### Finding the pressure that gives BaZrSeO2 (P4/mmm) a specified minimum direct gap

This problem asks for the pressure that brings the minimum direct gap of BaZrSeO2 (P4/mmm) to 1.793 eV, within 0.007 eV. Each run is a PBEsol calculation in the unnamed code. Calculations can be carried out only at the following settings: 0, 2.5, 5 and 10 GPa.

The first run, at 0 GPa, gives 1.945 eV. The first run, at the extreme setting, gave a value that was too high, which leaves only one direction open. The run at 5 GPa comes next and yields 1.871 eV. Drawing a straight line through the last two points puts the target near 10.3 GPa. The next run is therefore made at 10 GPa, the nearest available setting, and gives 1.797 eV. This is within the tolerance, and the search ends here.